**Setting strain along [0001] under uniaxial stress to obtain a target volume per atom for TaNb2C3 (P-3m1)**

This search looked for the strain along [0001] under uniaxial stress that brought the volume per atom of TaNb2C3 (P-3m1) to 11.317 Å³, with a tolerance of 0.010 Å³, using PBE in VASP 6.6.1. The workflow allowed runs at 0, +1.2, +2.4 and +3.6 % and at no other settings.

Starting at 0 %, the calculated value was 11.252 Å³.

At this point the result was too low. It is known that stretching a crystal usually gives it more volume. The search therefore moved to +2.4 %, which gave 11.385 Å³.

A straight line through the last two runs reached the target at about +1.2 %. The nearest setting available was +1.2 %, which gave 11.319 Å³.

The target was reached at +1.2 %, with 11.319 Å³, after three runs.